Using r2SCAN+D3(BJ) in VASP, we determined the pressure required for the volume per atom of HfNbSe4 (P2/m) to equal 23.29 Å³ within 0.09 Å³. Runs are available at 0, 1, 2, 3 and 4 GPa and at no other settings.

At 4 GPa, the initial run gave a value of 21.45 Å³.

The current result was too low, and given that pressure lowers the volume per atom, the appropriate next setting was 3 GPa. This run returned 21.80 Å³.

The change was in the correct direction but insufficient, and we therefore proceeded to 2 GPa, which yielded 22.21 Å³.

From a linear estimate through the last two runs, the target should be reached at roughly −0.6 GPa. At 0 GPa, the closest accessible setting, the value was 23.30 Å³.

The result is within the tolerance, and no further runs were needed. In total the search took four runs.